Dependence of the mean nearest-neighbour distance of SiGe2Sn (R3m) on strain along [0001] under uniaxial stress

Calculations with PBEsol in the unnamed plane-wave code are used to find the strain along [0001] under uniaxial stress at which SiGe2Sn (R3m) has a mean nearest-neighbour distance of 2.460 Å, within 0.002 Å. Only the settings -2.4, -1.2, 0, +1.2 and +2.4 % are available for runs.

At 0 %, a value of 2.476 Å is obtained in the first run. The value obtained so far is too high. Since stretching a crystal usually moves its atoms apart, -1.2 % was run next, and 2.468 Å was obtained. A straight line through the last two runs reaches the target at about -2.4 %. The nearest available setting, -2.4 %, gives 2.459 Å. With this, 2.460 Å is reached within the tolerance, and no further setting is tried.